Search among crystals of space group I4_1/a for a set minimum direct gap

This memo tracks a search over 10 crystals of space group I4_1/a. Target minimum direct gap: 0.966 eV, within 0.200 eV. Runs use r2SCAN in GPAW, one crystal at a time. The table lists the volume per atom for each candidate, from earlier calculations.

| candidate | volume per atom (Å³) |
|---|---|
| HfGeO4 | 10.35 |
| WPbO4 | 15.00 |
| BaMoSe4 | 32.60 |
| AgReO4 | 13.88 |
| NaAlH4 | 11.11 |
| BiVO4 | 12.72 |
| CaZnF4 | 12.66 |
| BaMoO4 | 16.82 |
| Li4PH | 14.47 |
| BaMoS4 | 28.76 |

In earlier results for crystals of space group I4_1/a, volume per atom and minimum direct gap mostly move in opposite directions. A larger volume per atom points to a smaller minimum direct gap. The next candidate is picked on that basis.

1. BaMoO4 is calculated first and gives 4.539 eV.
2. Too high, so we look for a larger volume per atom. BaMoSe4 has 32.60 Å³. It gives 0.864 eV.

This is the crystal that was looked for. The search ends after two runs.